**Screening crystals of four elements by minimum direct gap**

Using PBEsol in VASP 6.6.1, we searched among 10 crystals of four elements for one whose minimum direct gap is 2.72 eV, allowing a deviation of 0.08 eV, and calculated the candidates one by one. Previous calculations provide the volume per atom for all candidates, which are summarised in the table that follows.

```
candidate            volume per atom (Å³)
NaLiTa2O6 (Cmmm)                    11.62
Mg2HgSe2S (I-4m2)                   25.75
Mg2Pb3SeS4 (R3m)                    22.89
Mg6ZnCdO8 (P4/mmm)                  10.03
Ba2TaBiO6 (R-3)                     15.67
MgZnCd3Te5 (Cm)                     32.70
AlIn3AsP3 (Aem2)                    24.66
Cs2LiBiCl6 (P4/mmm)                 30.89
Al4GaInSb6 (P3m1)                   30.04
Na2TaNbO6 (Pmm2)                    12.33
```

The selection was guided by the trend seen earlier for crystals of four elements, in which a larger volume per atom mostly comes with a smaller minimum direct gap. The first candidate was Mg2Pb3SeS4, whose minimum direct gap came out as 0.67 eV. Since the value lay below the target, the next candidate was Mg6ZnCdO8, which has a smaller volume per atom of 10.03 Å³, and its calculation returned 3.18 eV. Drawing a straight line through the two most recent results points to a volume per atom of roughly 12.39 Å³. Among the candidates left, Na2TaNbO6 lies closest, at 12.33 Å³, and its calculation returned 2.10 eV. Following a straight line through the previous two results, we looked for a volume per atom near 11.01 Å³. The best match left was NaLiTa2O6, with 11.62 Å³, and it gave 2.75 eV. With this result the sought crystal had been found, and no further candidates were examined.